### Pressure as a means of setting the lattice parameter c of ZrHf2SiSe8 (Amm2)

At which pressure does the lattice parameter c of ZrHf2SiSe8 (Amm2) reach 15.31 Å, within 0.03 Å? This was determined by PBE+D3(BJ) calculations in GPAW 26.7.0. Runs can be carried out at 0, 0.5, 1 and 1.5 GPa and at no other settings.

The value obtained at 1 GPa, the starting point, is 14.89 Å. The result up to this point is too low. Given that pressure usually shortens the lattice parameters, the setting 0.5 GPa is taken next, and it gives 15.06 Å. Fitting a straight line to the two most recent points suggests about −0.24 GPa. The closest setting that can be used is 0 GPa, where the result is 15.29 Å. This value meets the target within the tolerance, and the search is therefore complete.